The task is to find, among 12 crystals of space group R3m, a crystal whose net spin moment per atom outside the frozen 4f shells is 2.01 μB, with a tolerance of 0.08 μB. Each candidate is calculated in turn using PBE in VASP.

Previous calculations provide the volume per atom of each candidate, and the table below gathers them together.

| candidate | volume per atom (Å³) |
|---|---|
| TbTmFe17 | 13.31 |
| Pr13Mg7Fe4 | 27.91 |
| Tb13Mg7Co4 | 25.45 |
| Tm2Cr4Ru13 | 15.08 |
| Ho2Mn5Co6Rh6 | 14.04 |
| Dy13Mg7Co4 | 25.17 |
| SmDyFe17 | 13.55 |
| TmMn3Pt8Si4 | 15.46 |
| SmTmNi17 | 12.49 |
| Nd2Co14Sn3 | 14.68 |
| NdMg12Fe12Ag4 | 16.65 |
| Er2Mn13Fe4 | 13.05 |

Among crystals of space group R3m, a larger volume per atom has mostly gone together with a smaller net spin moment per atom outside the frozen 4f shells in earlier results, and this is used to choose among the candidates.

Starting with Pr13Mg7Fe4, we obtain a net spin moment per atom outside the frozen 4f shells of 0.07 μB. That is too low, so the next candidate is a crystal with a smaller volume per atom: TbTmFe17, whose volume per atom is 13.31 Å³. It gives 1.98 μB. At 1.98 μB, the result for TbTmFe17 is close enough to 2.01 μB, and two runs were needed to find it.